The question is what biaxial strain in the (001) plane brings the c-axis Drude plasma energy of ScAs (rock salt) to 3.187 eV, give or take 0.008 eV. It is settled by PBE calculations in VASP 6.6.1. The structures had been relaxed beforehand with PBEsol. No setting other than -2.4, -1.2, +1.2 and +2.4 % can be run.

Starting at +2.4 %, the value comes out at 3.027 eV. The first run used the setting at one end of the range, and its value was too low. Only settings on one side remain, so −1.2 % is next. It gives 3.163 eV. The last step went the right way but not far enough. Next is −2.4 %, which gives 3.186 eV. This lies close enough to the target of 3.187 eV, and the search stops after three runs.